**Screening crystals of three elements for a target effective hole mass**

This memo tracks a search over 8 crystals of three elements. Target effective hole mass: 1.41 mₑ, within 0.06 mₑ. Runs use PBEsol in GPAW 26.7.0, one crystal at a time. The crystal structures were relaxed beforehand with LDA.

From earlier calculations, the minimum direct gap of every candidate is known. It is listed below.

| candidate | structure | minimum direct gap (eV) |
|---|---|---|
| SnSiO3 | Amm2 | 2.4 |
| Zn3TeS2 | P3m1 | 0.3 |
| SiSe2O6 | P2_1/c | 4.3 |
| HfSiC2 | P3m1 | 1.3 |
| WAs2O7 | P2_1/c | 2.8 |
| ScInN2 | R-3m | 2.7 |
| ZrHf3O8 | P-4m2 | 4.4 |
| CsGe3P3 | Pmc2_1 | 1.3 |

The choice follows a trend seen in earlier results. For crystals of three elements, those with a larger minimum direct gap mostly have a larger effective hole mass.

Start: Zn3TeS2, with an effective hole mass of 0.23 mₑ. Below target. Next candidate: ScInN2, whose minimum direct gap is larger at 2.7 eV. Result: 0.40 mₑ. Too low. Next is a crystal with a larger minimum direct gap: SiSe2O6, at 4.3 eV. It gives 2.59 mₑ. Too high. We choose WAs2O7, with a smaller minimum direct gap of 2.8 eV. It gives 2.00 mₑ. The search ends here without a match. The expected minimum direct gap lies between 2.7 eV and 2.8 eV. This follows from the data collected and the rule used to pick candidates. The untried candidates all lie outside this range. WAs2O7 came closest, with 2.00 mₑ.